The aim is to find the biaxial strain in the (0001) plane at which the strain normal to the plane of Ge5Sn3 (P3m1) reaches -0.696 %, within 0.090 %. This is determined by a series of GFN1-xTB calculations in tblite. Within this study, a crystal can be evaluated at -1, -0.5, +0.5 and +1 % only.

The first run, at -1 %, gives 1.133 %. So far the value is too high. It is known that a crystal that is stretched in a plane usually gets thinner across it. The search therefore moves to -0.5 %, and the result is 0.759 %.

The last two results, joined by a straight line, point to about +1.45 %. Calculation at the nearest available setting, +1 %, returns -0.748 %. With this result inside the tolerance, the search is complete after three runs.